The aim was to find the biaxial strain in the (0001) plane at which ZrSn3Se4S4 (P3m1) attained a band gap of 0.78 eV within 0.02 eV. Calculations were performed with LAK in VASP. All calculations used structures previously relaxed with PBE+D3(BJ). Only the settings -1.2, 0, +1.2 and +2.4 % were available for the calculations.

We started at 0 % and obtained 0.65 eV. With the value below the target and only one run available, the direction was unknown. A second run at +2.4 % gave 0.87 eV.

A linear estimate from the last two runs placed the target near +1.4 %. The run at +1.2 %, the closest available setting, yielded 0.77 eV. This met the target of 0.78 eV within the tolerance, completing the search after three runs.